We look for the biaxial strain in the (100) plane at which the minimum direct gap of AgSbCl4 (C2/m) reaches 3.495 eV, within 0.007 eV, and answer this with PBE0 calculations in the unnamed plane-wave code. All structures have already been relaxed with PBE+D3(BJ), and we use them as they are. At present the workflow accepts just the settings 0, +1, +2 and +3 %.

The first result is 3.591 eV, at 0 %. At the outermost setting the first run gives a value that is too high. The remaining candidates all lie on one side, and the next run, with +1 %, gives 3.538 eV. Drawing a straight line through the last two results, we expect the target at about +1.8 %. The closest setting we can use is +2 %, which gives 3.490 eV. That meets the tolerance, and the search for 3.495 eV ends here.

We list the runs from this report in the table below, keeping the order in which they were made.

\begin{tabular}{lr}
\hline
strain (\%) & minimum direct gap (eV) \\
\hline
0 & 3.591 \\
1 & 3.538 \\
2 & 3.490 \\
\hline
\end{tabular}